I wanted to find the pressure at which MgPbS2 (R3m) has a density of 5.28 g/cm³ (tolerance 0.04 g/cm³), so I ran VASP with LDA at several settings. I can't choose the setting freely. The runs can be done at 0, 2, 4, 6 and 8 GPa and at no other values.

The first calculation was at 0 GPa. It came out at 4.56 g/cm³.

The last result was too low, and since pressure raises the density, 2 GPa was the sensible next setting. That run gave 4.76 g/cm³.

The last two runs, joined by a straight line, point to about 7.2 GPa. I went with 8 GPa, the closest I could do, which gave 5.27 g/cm³.

That falls within the tolerance, so I did not need further runs. It took three runs in all.

Listed in the order I made them, these are all the runs mentioned above.

```
pressure (GPa)  density (g/cm³)
0                          4.56
2                          4.76
8                          5.27
```